### Search over biaxial strain in the (110) plane for the target maximum zone-centre phonon frequency without LO shift of Zn2SeS (P-4m2)

Target: a maximum zone-centre phonon frequency without LO shift of 274.24 cm⁻¹ for Zn2SeS (P-4m2), tolerance 0.50 cm⁻¹. Variable: biaxial strain in the (110) plane. Calculations: PBE in VASP 6.6.1. Runs are available only at the following settings: -1.5, -0.75, 0, +0.75 and +1.5 %.

The first run, at 0 %, gives 270.44 cm⁻¹. The result is below the target. A second run at -1.5 % is needed to see which way to go, and it gives 274.53 cm⁻¹. This satisfies the tolerance, so no further runs are needed. Total: two runs. Interpolating between the runs places the exact value of 274.24 cm⁻¹ near -1.394 %.